**Screening crystals of four elements by transverse speed of sound**

The task: find, among 11 crystals of four elements, a crystal whose transverse speed of sound is 2.96 km/s, within 0.10 km/s. Each candidate gets its own r2SCAN calculation in the unnamed plane-wave code. The mean atomic mass is known for all candidates. The table collects it.

| candidate | mean atomic mass (u) |
|---|---|
| Cd3TeSeS (P3m1) | 95.98 |
| Ta2WCN2 (P3m1) | 97.63 |
| Sr4GeSnO8 (C2/m) | 47.84 |
| HfSiN2O (P2_1) | 50.12 |
| Sc2AlInN4 (Pmmm) | 35.97 |
| Hf3TaSiC (Aem2) | 126.09 |
| Al5RhWMo (P4/mmm) | 64.70 |
| La4Pt4Bi3Sb (P-43m) | 173.72 |
| Sn3PbSe2S2 (P4/mmm) | 98.17 |
| Zr2HfTiN4 (P4/mmm) | 58.10 |
| Sr2HfPbO6 (Fm-3m) | 65.69 |

Earlier results for crystals of four elements show that those with a higher mean atomic mass mostly have a lower transverse speed of sound. We use this to guide the choice.

We begin the search with Cd3TeSeS and obtain 1.68 km/s. We need a higher value, so we choose HfSiN2O, with a lower mean atomic mass of 50.12 u. Its result is 2.89 km/s. That value matches the target, 2.96 km/s, and the search ends after two runs.